## Searching crystals that contain titanium for a given density

Which of 13 crystals that contain titanium has a density of 6.77 g/cm³, within 0.30 g/cm³? The density is calculated for one candidate at a time, with PBEsol in Quantum ESPRESSO.

The known values of the mean atomic mass for all candidates are as follows.

| candidate | structure | mean atomic mass (u) |
|---|---|---|
| Zr3Ti3C2N4 | Pmm2 | 41.44 |
| ZrHf2TiN4 | R3m | 69.01 |
| Hf5TiN6 | P4/mmm | 85.36 |
| TiCu | P3m1 | 55.71 |
| HfTiCN | R3m | 63.09 |
| TiMoN2 | Cc | 42.96 |
| Sc3Ti2N3O4 | I-4m2 | 28.05 |
| Ti4Si3Ge | P2/m | 43.54 |
| ZrTi2VSi2Ge2 | Pmmm | 54.92 |
| TiTa2VC4 | P2/m | 63.59 |
| Ti3In | Cu3Au type | 64.61 |
| Ti4Ni3Ir | P4/mmm | 69.97 |
| KTiSeO | Pmm2 | 45.48 |

Earlier results indicate that, for crystals that contain titanium, the density is mostly higher where the mean atomic mass is higher. The choice of candidates follows this pattern. Calculating ZrHf2TiN4 first gives a density of 10.44 g/cm³. This is too high, so a crystal with a lower mean atomic mass is tried next: KTiSeO, whose mean atomic mass is 45.48 u. It gives 3.27 g/cm³. Next comes TiCu, whose mean atomic mass of 55.71 u is closest to the linear estimate of 56.97 u. Its result is 6.64 g/cm³. This meets the target: TiCu gives 6.64 g/cm³.